# SiO2 (rutile): the biaxial strain in the (001) plane required for a given mean nearest-neighbour distance

It was to be found at which biaxial strain in the (001) plane the mean nearest-neighbour distance of SiO2 (rutile) comes to 1.770 Å, within 0.001 Å. For this, calculations were run with RPBE in ABINIT. Only -1.5, 0, +1.5 and +3 % are available as settings for these runs.

First, a run at 0 % was made, giving 1.774 Å.

Too high a value was obtained, and one run does not show which way to go. A second run at +1.5 % gave 1.770 Å.

The tolerance is met by this value, so the search was concluded.